# A crystal with the wanted minimum optical phonon frequency among crystals with the Heusler structure that contain rhodium

The task is to find, among 9 crystals with the Heusler structure that contain rhodium, one with a minimum optical phonon frequency of 100 cm⁻¹ within 2 cm⁻¹. The minimum optical phonon frequency is calculated with PET-OMat-S in UPET, candidate by candidate.

For each candidate, the mean nearest-neighbour distance from earlier calculations is listed below.

```
candidate  mean nearest-neighbour distance (Å)
TiMnRh2                                   2.66
Al2CuRh                                   2.60
LuMnRh2                                   2.77
MnRh2Sn                                   2.72
LiRh2As                                   2.57
MnRh2Ge                                   2.63
Al2NiRh                                   2.56
LiAl2Rh                                   2.61
Cd2AgRh                                   2.86
```

For crystals with the Heusler structure that contain rhodium, earlier results link a larger mean nearest-neighbour distance mostly to a lower minimum optical phonon frequency. The next candidate is chosen accordingly. The first candidate is LiAl2Rh, with a minimum optical phonon frequency of 200 cm⁻¹. The result is above the target, so the next candidate has a larger mean nearest-neighbour distance. Cd2AgRh, at 2.86 Å, gives 99 cm⁻¹. With the target, 100 cm⁻¹, met, this is the crystal sought. The search ends after two runs.